The task is to bring the band gap of Si3GeO8 (C2) to 4.57 eV, within 0.01 eV, by changing the biaxial strain in the (001) plane. Each run is a PBE+D3(BJ) calculation in VASP. The crystal structures were relaxed beforehand with PBEsol. Only a fixed set of settings can be used. These are -2, -1, 0, +1 and +2 %.

At 0 %, the first run gives 4.62 eV. This is too high. One run does not show which way to go, so we try -2 %. It gives 4.66 eV. We draw a straight line through the last two results. It meets the target near +2.5 %. We run at +2 %, the closest setting, and get 4.57 eV. That is close enough. +2 % gives 4.57 eV, which matches the target of 4.57 eV.